Which of 10 crystals that contain silver has a band gap of 0.68 eV, within 0.05 eV? The band gap is calculated with LDA in GPAW, one candidate at a time. The geometries used here were relaxed with PBEsol first. For guidance, here is the known mean atomic mass of each candidate:

| candidate | mean atomic mass (u) |
|---|---|
| NbAg3Se4 (P-43m) | 91.6 |
| Ag2ICl (P3m1) | 94.5 |
| AgAuRe2O8 (I-4) | 67.1 |
| Ag5Pd4Sn3 (P3m1) | 110.1 |
| CuAg5Bi2 (Pm) | 127.6 |
| AgAuSn3 (C2) | 132.2 |
| AgReO4 (I4_1/a) | 59.7 |
| AlAgTeS (I2_12_12_1) | 73.6 |
| AgAuSn8 (C222) | 125.5 |
| GaAgO2 (R-3m) | 52.4 |

We rely on a trend seen in crystals that contain silver. There, the band gap is mostly smaller when the mean atomic mass is higher. The trend applies only to crystals that contain silver.

We start with AgReO4, which gives 1.74 eV. The result is above the target, so we pick a crystal with a higher mean atomic mass. This is Ag2ICl, with 94.5 u. It yields 0.69 eV. This is within the tolerance. The search is complete.